For AlAgO2 (P6_3/mmc), the density should reach 9.176 g/cm³, within 0.200 g/cm³. The share of Ag replaced by Au needed is found with SevenNet-l3i5 in SevenNet. Calculations are available only at 0, 25, 50, 75 and 100 %.

The first result, at 50 %, is 7.617 g/cm³. Too low, but a single run gives no direction. A second run at 100 % gives 9.215 g/cm³. This meets the target of 9.176 g/cm³ within the tolerance after two runs. Interpolating between the runs gives about 98.8 % for exactly 9.176 g/cm³.